## On the strain along [1-100] under uniaxial stress required for a given volume per atom in Al3Ir (R-3m)

The aim is to find the strain along [1-100] under uniaxial stress at which Al3Ir (R-3m) has a volume per atom of 15.037 Å³, to within 0.010 Å³. Calculations were carried out with PBEsol in Quantum ESPRESSO. Results can be obtained at -2.4, -1.6, -0.8 and 0 %, but not at intermediate or further settings.

The first run, at 0 %, gives 15.069 Å³. The result up to this point is too high. Given that stretching a crystal usually gives it more volume, the setting −1.6 % is taken next, and it gives 14.935 Å³. The target lies between the results at −1.6 % and 0 %, so the next run is at −0.8 %, which gives 15.000 Å³. The results for −0.8 % and 0 %, which are neighbours among the available settings, lie on opposite sides of 15.037 Å³, and neither is within the tolerance. The closest result is that of 0 %, namely 15.069 Å³. Drawing a straight line between the two results, the target is met at about −0.37 %.